## Finding the share of Ga replaced by In that gives AlGa3O6 (R3) a target band gap

We look for the share of Ga replaced by In at which AlGa3O6 (R3) has a band gap of 1.5 eV, within 0.1 eV, using LDA (VWN) calculations in FLEUR. All structures were taken after a relaxation with PBE. Calculations are available only at the following settings: 0, 33.3, 66.7 and 100 %.

At 66.7 %, the result is 1.9 eV.

This is too high, and one run does not show which way to go. A second run at 100 % gives 1.5 eV.

The search is complete, since the result now meets the target of 1.5 eV within the tolerance. It used two runs.